This search covers 11 crystals of space group R-3m. The goal is a basal-plane phonon-limited resistivity at 300 K of 14.8 μΩ cm within 0.8 μΩ cm, and candidates are calculated one after another using r2SCAN in the unnamed code.

The table below lists the Fermi velocity of each candidate, taken from earlier calculations.

```
candidate	mean Fermi velocity (×10⁵ m/s)
Ti2GaC	4.7
ZrAlC2	4.5
PtIr	5.1
V2AlC	2.5
TiNbC2	6.5
Hf2C	3.9
Sc2AsSe	5.6
LaZrN2	7.4
V2GaC	3.3
NiIr	4.0
LuZrN2	8.4
```

Earlier results for crystals of space group R-3m show that those with a higher Fermi velocity mostly have a lower basal-plane phonon-limited resistivity at 300 K. We use this to guide the choice of the next candidate.

1. The first candidate is Sc2AsSe, and its basal-plane phonon-limited resistivity at 300 K comes out at 18.0 μΩ cm.
2. Too high. We move to a crystal with a higher Fermi velocity, namely TiNbC2 (6.5 ×10⁵ m/s), which gives 19.6 μΩ cm.
3. With TiNbC2, the value moved further from the target, which the rule of thumb did not predict. Fermi velocity alone is not enough, so we keep searching. To bring the value down toward the target, we try a higher Fermi velocity. LaZrN2, at 7.4 ×10⁵ m/s, gives 20.0 μΩ cm.
4. LaZrN2 went the wrong way, contrary to the rule of thumb. Clearly the Fermi velocity does not decide everything here, and we carry on. Since the value is too high, the next choice is LuZrN2, whose Fermi velocity of 8.4 ×10⁵ m/s is higher. It yields 14.3 μΩ cm.

That result is within the tolerance, so this crystal is the one sought.